## Searching crystals of space group I-42m that contain sulfur for a target refractive index

Here we go through 15 crystals of space group I-42m that contain sulfur, calculating the refractive index of one at a time with PBEsol in VASP, until one reaches 2.66 within 0.02.

The minimum direct gap of each candidate is known from previous calculations and is given in the table.

```
candidate  minimum direct gap (eV)
CsAg2PS4                       1.8
BeCd3S4                        1.6
KAg2PS4                        1.7
ScGaAg2S4                      1.3
Zn2AlCuS4                      1.7
LiAg2PS4                       1.8
BaNa2SiS4                      2.9
NaAg2PS4                       2.0
ZnGa2S4                        2.0
Li2ZnSnS4                      1.8
Zn2GaCuS4                      1.3
Be2AlCuS4                      2.3
Be2GaCuS4                      2.4
TiAg4S4                        1.7
Mg2AlCuS4                      2.1
```

Among crystals of space group I-42m that contain sulfur, a larger minimum direct gap has in earlier results mostly gone with a lower refractive index, and we use this to pick the next candidate.

The first candidate is ZnGa2S4, and its refractive index comes out as 2.51. This is too low, so we go to a crystal with a smaller minimum direct gap: BeCd3S4, whose minimum direct gap is 1.6 eV. It gives 2.48. This goes against the rule of thumb, since BeCd3S4 moved away from the target. The minimum direct gap is clearly not the only factor, and the search goes on. Since the value is too low, we move to ScGaAg2S4, which has a smaller minimum direct gap (1.3 eV). The result is 2.66. This is the crystal we were after, which ends the search after three runs.